Which of these 10 crystals that contain zinc has a longitudinal speed of sound of 5.78 km/s, within 0.10 km/s? I answered this with rigid-ion Morse calculations in LAMMPS 22 Jul 2025, one candidate after another. I list the volume per atom of each candidate here, as known from earlier calculations.

| candidate | structure | volume per atom (Å³) |
|---|---|---|
| ZnNi3O4 | Pm-3m | 9.2 |
| Mg3ZnO4 | P4/mmm | 9.4 |
| Ca4ZnO5 | R-3m | 12.7 |
| Mg2Zn2SiSnO8 | Imm2 | 10.6 |
| CaTi2ZnO6 | P4/mmm | 11.3 |
| MgZn3Si2Sn2O12 | R3 | 10.2 |
| Zn2CoO3 | Imm2 | 11.8 |
| ZnO | wurtzite | 11.6 |
| MnZnSn2O6 | R3 | 11.7 |
| Mg3ZnSi2Sn2O12 | R3 | 10.3 |

For crystals that contain zinc, earlier results suggest that the longitudinal speed of sound is mostly lower when the volume per atom is larger. I pick the next candidate with this in mind.

For ZnO, the first candidate, I get 5.91 km/s.

Too high, so I move to a larger volume per atom and pick Zn2CoO3 (11.8 Å³). The result is 5.80 km/s.

That matches the target of 5.78 km/s, so the search ends here after two runs.